**Which biaxial strain in the (0001) plane gives Eu2TeSe (R-3m) the wanted strain normal to the plane**

At which biaxial strain in the (0001) plane does Eu2TeSe (R-3m) have a strain normal to the plane of 0.704 %, within 0.100 %? The calculations below, done with PBE in VASP, answer this. We can only run the calculations at -1.6, -0.8, +0.8 and +1.6 %.

Starting at +0.8 % gives -0.678 %.

The value so far is too low. Since a crystal that is stretched in a plane usually gets thinner across it, the next run was -0.8 %, which gave 0.634 %. This meets the target of 0.704 % within the tolerance, and the search stops after two runs.